**Finding the biaxial strain in the (001) plane that gives HfTiPb2O6 (Pmm2) a chosen mean nearest-neighbour distance**

The aim was to find the biaxial strain in the (001) plane that brings the mean nearest-neighbour distance of HfTiPb2O6 (Pmm2) to 2.060 Å, within 0.001 Å. I calculated it with PBE in GPAW. Only the settings -1.6, -0.8, 0, +0.8 and +1.6 % are open to calculation here.

The first run, at -0.8 %, gives 2.048 Å. The current value is too low. From physics, stretching a crystal usually moves its atoms apart. The next setting is therefore 0 %, and there the value is 2.054 Å. Taking the last two runs and joining them by a straight line gives about +0.80 % for the target. Running +0.8 %, the closest available, gives 2.060 Å. I stopped here: +0.8 % gives 2.060 Å, which meets the target.